The question to be answered is at which share of Na replaced by Li the band gap of NaS (P-62m) reaches 0.41 eV, within 0.04 eV. It is answered by calculations with PBEsol in VASP 6.6.1. Only a limited set of settings is available for the calculations, namely 0, 33.3, 66.7 and 100 %.

The search is begun at 0 %, where 0.74 eV is found. At the first setting, which lies at one end of those available, the value is too high. It follows that the next candidate is 66.7 %. This run gives 0.16 eV. From a linear estimate based on the last two results, the target should be reached near 38 %. The run is therefore made at 33.3 %, the closest setting available, and 0.44 eV is obtained. The target of 0.41 eV is thus met within the tolerance, and the search is complete after three runs.